How to pick, from sheets that contain tellurium, a crystal with a chosen minimum direct gap

We want to find, among 10 sheets that contain tellurium, a crystal with a minimum direct gap of 1.08 eV, allowing 0.04 eV either way. The minimum direct gap is calculated for one candidate after another with rev-vdW-DF2 in VASP. From earlier calculations, we already know the mean nearest-neighbour distance of each candidate. They are listed here.

```
candidate,form,mean nearest-neighbour distance (Å)
W2Te3Se,single layer,2.6406
Bi3SbTe6,2 layers,3.0812
InSnSbTe4,single layer,3.0362
SnBiSbTe4,"turned 180°, Te over Sb",3.0962
Hg4TeSO8,single layer,1.8238
MoTe2,"turned 180°, Te over Mo",2.7295
WMoTe3S,single layer,2.5726
SnSb2Te2S2,2 layers,2.8889
BiSb3Te5Se,2 layers,2.9767
W2TeS3,2 layers,2.4644
```

Earlier results tell us something helpful about sheets that contain tellurium: those with a larger mean nearest-neighbour distance mostly have a smaller minimum direct gap. We let this guide the search. Our first calculation is for SnSb2Te2S2, with a result of 0.19 eV. We are below the target, so we go to W2TeS3, whose mean nearest-neighbour distance of 2.4644 Å is smaller. This gives 1.50 eV. From a linear estimate through the last two points, the target lay near a mean nearest-neighbour distance of 2.6005 Å. The nearest candidate left was WMoTe3S, with 2.5726 Å. Its result was 1.13 eV. If the mean nearest-neighbour distance and the result were linked by a straight line, the target would sit at about 2.5872 Å. We choose W2Te3Se, whose mean nearest-neighbour distance of 2.6406 Å is closest, and get 1.20 eV. The result for W2Te3Se moved away from the target, against the rule of thumb. So the mean nearest-neighbour distance is not all that counts, and we go on with the search. To bring the value down toward the target, we try MoTe2, with a larger mean nearest-neighbour distance of 2.7295 Å. The result is 1.08 eV. This crystal matches the target closely enough, and the search is complete.